Target: a mean nearest-neighbour distance of 2.5642 Å for WMoTeSe3 (Cm), with a tolerance of 0.0001 Å. We vary the strain along [001] under uniaxial stress and calculate each case with r2SCAN+rVV10 in the unnamed plane-wave code. Any run has to use one of -1, 0, +1 and +2 %. Settings in between are not available.

Run one, at 0 %: 2.5602 Å. The value so far is too low. Since stretching a crystal usually moves its atoms apart, the next setting to try is +1 %, and it gives 2.5639 Å. We moved toward the target but not far enough. The next run, at +2 %, gives 2.5644 Å. +1 % and +2 % are neighbouring settings, and the target of 2.5642 Å lies between their results. Neither result is within the tolerance, though. The closer one is +2 %, at 2.5644 Å. A straight line between the two results reaches 2.5642 Å at about +1.6 %.